## Screening crystals of space group P-3m1 by band gap

Goal: among 10 crystals of space group P-3m1, one with a band gap of 1.120 eV, within 0.200 eV. Candidates run one by one with PBEsol in Elk.

Each candidate with its known mean atomic mass:

| candidate | mean atomic mass (u) |
|---|---|
| RbAgCl2 | 66.1 |
| CaZn2P2 | 46.6 |
| Y2O3 | 45.2 |
| HfTaN2 | 96.9 |
| CoNiTe4 | 104.7 |
| Zr4Al2CN | 55.6 |
| BaMg2As2 | 67.2 |
| ZnNiSn2 | 90.4 |
| Sc2O3 | 27.6 |
| La2O3 | 65.2 |

Earlier results for crystals of space group P-3m1 show that those with a higher mean atomic mass mostly have a smaller band gap. This guides the choice.

First candidate: CoNiTe4, band gap 0.000 eV. The value lies below the target, and a candidate with a lower mean atomic mass is taken: ZnNiSn2 (90.4 u), which gives 0.000 eV. The result is too low, so RbAgCl2 follows, its mean atomic mass lower at 66.1 u. Result 2.417 eV. To bring the result down, BaMg2As2 was tried, having a higher mean atomic mass of 67.2 u. It gives 1.042 eV. This crystal lies within tolerance of the target, and the search is complete.